### Screening of films that contain nitrogen by minimum direct gap

Among 12 films that contain nitrogen, the one with a minimum direct gap of 4.90 eV, within 0.08 eV, was sought. The minimum direct gap was calculated for one candidate at a time with r2SCAN in the unnamed plane-wave code. The candidates are listed below together with their mean nearest-neighbour distance, as determined in earlier calculations.

| candidate | crystal structure | film | mean nearest-neighbour distance (Å) |
|---|---|---|---|
| ScN(001) | rock salt | 6.8 Å | 2.19 |
| Lu2Si3N4O3(100) | P-42_1m | 7.6 Å | 1.72 |
| MgSiN2(11-20) | P3m1 | 9.3 Å | 1.76 |
| Ca2PN3(001) | Cmce | 5.6 Å | 1.86 |
| Y2Sc3AlN6(010) | C2/m | 9.7 Å | 2.09 |
| MgGa2SiN4(100) | I-42m | 9.1 Å | 1.82 |
| ZnAlNO(100) | Pca2_1 | 5.5 Å | 1.78 |
| GaAgBrN(11-20) | R3m | 5.0 Å | 2.08 |
| Ba3ZnN2O(110) | P4/mmm | 11.5 Å | 2.26 |
| Zn2GaNO2(100) | Cmc2_1 | 14.4 Å | 1.91 |
| GeN2(001) | Pa-3 | 7.0 Å | 1.62 |
| BN(11-20) | wurtzite | 10.2 Å | 1.51 |

In the search, use was made of the tendency, seen in earlier results for films that contain nitrogen, of a larger mean nearest-neighbour distance to go mostly with a smaller minimum direct gap.

First, GaAgBrN(11-20) was calculated, yielding a minimum direct gap of 0.98 eV.

As the value fell short of the target, BN(11-20), whose mean nearest-neighbour distance is smaller at 1.51 Å, was calculated next and gave 4.90 eV.

The search was accordingly concluded, this crystal being the one that was looked for.